Search over share of In replaced by Al for GaIn3N4 (Pm). Target longitudinal speed of sound: 5.858 km/s within 0.200 km/s. Each run is a PET-MAD-S 1.6 calculation in UPET 0.3.1. Calculations can be done for 0, 33.3, 66.7 and 100 % and for no other settings.

Starting point: 33.3 %. Result: 6.667 km/s. Above target. With one point the trend is unknown, so 100 % is tried next. Result: 9.420 km/s. The last two points on a straight line give about 14 % for the target. The run goes to 0 %, the nearest option, and gives 5.892 km/s. The target was 5.858 km/s. This result is within the tolerance. No further runs are needed.